At which biaxial strain in the (001) plane does the mean nearest-neighbour distance of GaIn2P3 (I-4m2) come to 2.4741 Å, to within 0.0010 Å? This is answered here by SevenNet-0 calculations using SevenNet. No settings other than -3, -2, -1 and 0 % are available for runs.

A first calculation is made at -3 %, with the result 2.4649 Å.

So far the value is too low. It is known that stretching a crystal usually moves its atoms apart, and the search is therefore moved to -2 %, where 2.4737 Å results. With this result inside the tolerance, the search is complete after two runs.